We have 13 films with (010) faces and want the one whose electron affinity is 4.1 eV, give or take 0.1 eV. Using r2SCAN in VASP 6.6.1, we compute the electron affinity candidate by candidate. Here is the band gap for each candidate, taken from earlier calculations.

```
candidate        crystal structure    film  band gap (eV)
ZrHfO4(010)                     Pc   5.2 Å            4.4
AlGaIn4As6(010)                 Cm   6.3 Å            0.8
AlGa3As2P2(010)                 Cm   3.9 Å            2.1
BiSeI(010)                    Pnma   6.3 Å            1.6
Ta2O5(010)                    Cmmm  13.0 Å            1.4
ScAlIn2N4(010)                  Cm   6.8 Å            1.7
HfGeO4(010)                   Cmmm  13.3 Å            2.0
InAlN2(010)                     Cm   6.6 Å            1.5
Al3AsP2(010)                  Imm2  11.8 Å            1.4
Na5LiC6(010)                  Imm2  18.2 Å            3.6
MgCd3O4(010)                  Amm2  12.9 Å            0.8
Sn2Pb3S5(010)                 C2/m   5.8 Å            1.8
Na2SeO4(010)                  Fddd   7.8 Å            4.2
```

For films with (010) faces, earlier results suggest a simple rule: a larger band gap mostly means a smaller electron affinity. We follow it here.

1. The first candidate, Na5LiC6(010), comes out at 1.3 eV.
2. That is too low, so next we take a crystal with a smaller band gap: MgCd3O4(010), whose band gap is 0.8 eV. It gives 4.8 eV.
3. That is too high, so next we take a crystal with a larger band gap: BiSeI(010), whose band gap is 1.6 eV. It gives 4.1 eV.

Close enough to 4.1 eV. This crystal is the one we were after.